### Picking a crystal by mean nearest-neighbour distance from crystals that contain nitrogen

I go through 15 crystals that contain nitrogen one by one, calculating the mean nearest-neighbour distance with r2SCAN in the unnamed plane-wave code, until one is within 0.0300 Å of 2.2066 Å. The mean atomic mass of each candidate, known before the search:

```json
[
  {"candidate": "YN", "structure": "P6_3/mmc", "mean atomic mass (u)": 51},
  {"candidate": "ZrTi2N", "structure": "Cmmm", "mean atomic mass (u)": 50},
  {"candidate": "CuCSN", "structure": "R3m", "mean atomic mass (u)": 30},
  {"candidate": "Si3Sn3N8", "structure": "Cc", "mean atomic mass (u)": 39},
  {"candidate": "B4PN3", "structure": "P3m1", "mean atomic mass (u)": 15},
  {"candidate": "LaN", "structure": "P6_3/mmc", "mean atomic mass (u)": 76},
  {"candidate": "TiN", "structure": "P6_3/mmc", "mean atomic mass (u)": 31},
  {"candidate": "BaPbNCl", "structure": "Pmm2", "mean atomic mass (u)": 98},
  {"candidate": "Zr3CN2", "structure": "P-3m1", "mean atomic mass (u)": 52},
  {"candidate": "HfInN2", "structure": "P4/mmm", "mean atomic mass (u)": 80},
  {"candidate": "Si3GeSn2N8", "structure": "Cc", "mean atomic mass (u)": 36},
  {"candidate": "ZrSi3Ge2N8", "structure": "Cc", "mean atomic mass (u)": 31},
  {"candidate": "GaN", "structure": "wurtzite", "mean atomic mass (u)": 42},
  {"candidate": "NbMoN2", "structure": "P-31m", "mean atomic mass (u)": 54},
  {"candidate": "Ta2CN", "structure": "Cmc2_1", "mean atomic mass (u)": 97}
]
```

My choice follows earlier results for crystals that contain nitrogen, in which a higher mean atomic mass mostly came with a larger mean nearest-neighbour distance.

1. First candidate: ZrTi2N. Its mean nearest-neighbour distance comes out as 2.1191 Å.
2. Since the value is too low, I pick NbMoN2, whose mean atomic mass is higher at 54 u. Result: 2.1979 Å.

The search ends with NbMoN2 at 2.1979 Å, in two runs.